Tuning the volume per atom of Co3NiSi8 (Cmmm) by biaxial strain in the (001) plane

Search for the biaxial strain in the (001) plane that brings the volume per atom of Co3NiSi8 (Cmmm) to 12.45 Å³, within 0.02 Å³. The values are calculated with PBEsol in VASP. The set of possible settings is fixed. It consists of -2.4, -1.6, -0.8 and 0 %.

First run: -2.4 %, giving 12.22 Å³. Because stretching a crystal usually gives it more volume and the current value is too low, the next setting to try is -1.6 %. This yields 12.34 Å³. From the last two runs, a straight line puts the target at about -0.87 %. At -0.8 % the value is 12.45 Å³. The target was 12.45 Å³. This result is within the tolerance, so the search ends.

The following table gives each run in the order it was made.

```
strain (%)	volume per atom (Å³)
-2.4	12.22
-1.6	12.34
-0.8	12.45
```